**Adjusting share of Se replaced by Te to bring Sn4Se3S5 (Pm) to a target lattice parameter c**

For Sn4Se3S5 (Pm) I look for the share of Se replaced by Te that brings the lattice parameter c to 12.046 Å, give or take 0.030 Å, using PBE+D3(BJ) in CP2K. My calculations are restricted to 0, 33.3, 66.7 and 100 %, so the answer has to come from those runs.

First run at 0 %: 11.618 Å. Result of the first run too low, and that run used the extreme setting at its end of the range. So I can only move one way. 66.7 % gives 12.046 Å. The run at 66.7 % gives 12.046 Å, which meets the target. I stop here after two runs.